The minimum direct gap as a selection criterion for crystals that contain oxygen

Out of 15 crystals that contain oxygen we seek one whose minimum direct gap is 2.7 eV to within 0.2 eV, computing the minimum direct gap for one candidate at a time with DD-r2SCANH in the unnamed plane-wave code. Structural relaxation was not part of these runs. It had been done before, with r2SCAN.

The table gives the known mean atomic mass of all candidates.

| candidate | structure | mean atomic mass (u) |
|---|---|---|
| Ca2SnO4 | Pbam | 38 |
| Sr2TiO4 | I4/mmm | 41 |
| ZrO2 | P2_1/c | 41 |
| Mg2TiGeO6 | C2/m | 27 |
| Mg2SiGeO6 | C2/m | 25 |
| MgO | CsCl type | 20 |
| MgO | zinc blende | 20 |
| La2MgSiO6 | R-3 | 43 |
| LaVO4 | I4_1/amd | 42 |
| Hf3SnO8 | Immm | 65 |
| La2MgTiO6 | R-3 | 45 |
| La2MgHfO6 | R-3 | 58 |
| ZrO2 | fluorite | 41 |
| LuBiO4 | C2/c | 75 |
| Hf3SiO8 | Immm | 58 |

For crystals that contain oxygen, earlier results suggest that the mean atomic mass and the minimum direct gap mostly move in opposite directions. Candidates with a higher mean atomic mass are therefore expected to have a smaller minimum direct gap. The first run is for LaVO4 and gives 5.7 eV. The result lies above the target, which points to a higher mean atomic mass. The next candidate is Hf3SnO8, with 65 u, and it gives 5.5 eV. Since the value is too high, the next crystal should have a higher mean atomic mass. The choice is LuBiO4, at 75 u, and it yields 2.4 eV. The search ends here without a match. From the results so far and the rule that guided the search, the wanted crystal should have a mean atomic mass between 65 u and 75 u, but none of the untried candidates falls in that range. The closest result was that of LuBiO4, with 2.4 eV.